This section searches 13 crystals that contain hydrogen for one whose density equals 4.024 g/cm³, allowing a deviation of 0.300 g/cm³. Each candidate is calculated separately in the unnamed code with PBE. The mean atomic mass of each candidate is already known and is listed in the following table.

```
candidate  structure  mean atomic mass (u)
TaH          WC type                  91.0
CsH        CsCl type                  67.0
HfH3          P6/mmm                  45.4
RbMgH2      P6_3/mmc                  27.9
PbBiH3          P6mm                  83.8
MoH2        fluorite                  32.7
BeH8           F-43m                   1.9
Sn3H          I4/mmm                  89.3
Rb2H        P4_2/nmc                  57.3
Li2AlH5         P3m1                   5.7
Ti4H          P6/mmm                  38.5
ScH5           P-43m                   8.3
CoTeH       P6_3/mmc                  62.5
```

The choice of candidates draws on earlier results for crystals that contain hydrogen, which indicate that a higher mean atomic mass mostly goes together with a higher density.

The search begins with Rb2H, for which the calculation gives 1.779 g/cm³. Since the result falls short of the target, the next candidate is chosen with a higher mean atomic mass. This is CsH, with a mean atomic mass of 67.0 u, and its calculation yields 3.885 g/cm³. The result matches the target of 4.024 g/cm³ within the tolerance, so this crystal is identified as the one sought.